I searched for the share of Ga replaced by In at which the calculated mean nearest-neighbour distance of GaAlN2 (P3m1) equals 1.913 Å within 0.002 Å. All runs used PBE+D3 in Quantum ESPRESSO. I could run the calculations only at the following settings: 0, 33.3, 66.7 and 100 %.

At 33.3 %, the first calculation yielded 1.928 Å. The value was too high. Since one run alone does not indicate the direction, a second run followed at 66.7 %, giving 1.944 Å.

From a straight line through the previous two runs, I estimated about 2 %. The nearest setting available was 0 %, where the value came out as 1.912 Å. This is within the tolerance, so the search ended there after three runs.